For GaAlN2 (R-3m) I look for the biaxial strain in the (0001) plane at which the refractive index comes to 2.550, within 0.005, using PBEsol calculations in VASP 6.6.1. For this question I work with the settings -2, -1, 0, +1 and +2 % only, because those are the ones at which a run can be done.

Starting at +1 %, I find 2.538. Too low, then. I do not yet know which way to move, so I try 0 %, which gives 2.514. The last step went the wrong way, so I try +2 %, on the other side. It gives 2.563. No available setting works here. The target of 2.550 falls between the results of the neighbours +1 % and +2 %, and neither is within the tolerance. The closest is +1 % at 2.538. Interpolating linearly, I would expect the target at roughly +1.5 %.

The next table gathers the runs described so far, listed in the order I ran them.

| strain (%) | long-wavelength refractive index |
|---|---|
| 1 | 2.538 |
| 0 | 2.514 |
| 2 | 2.563 |